This section looks for the pressure that brings the density of Ge5Sn3 (P3m1) to 5.593 g/cm³ within 0.009 g/cm³. Each run is a GFN1-xTB calculation in tblite. Calculations are limited to this set: 0, 0.5, 1 and 2 GPa.

At 0 GPa, our first calculation gives 5.420 g/cm³. We know that pressure raises the density. With the current value too low, that points towards 0.5 GPa, and the run there gives 5.466 g/cm³.

Fitting a straight line to the last two points gives about 1.88 GPa. The closest setting we can use is 2 GPa, with a result of 5.597 g/cm³. That is close enough to 5.593 g/cm³, and the search ends after three runs.